For SiO2 (C2), the biaxial strain in the (001) plane giving a band gap of 5.59 eV within 0.01 eV is located by calculations with PBE in GPAW. Calculations are available only at the following settings: -1, 0, +1 and +2 %.

The search starts at 0 %, with a result of 5.67 eV. The value is too high. One run does not indicate the direction, so a second run follows at −1 %, giving 5.73 eV.

From a straight line through the two latest runs, the target lies at about +1.3 %. The nearest setting available is +1 %. It gives 5.59 eV. This is within the tolerance, and the search was stopped after three runs.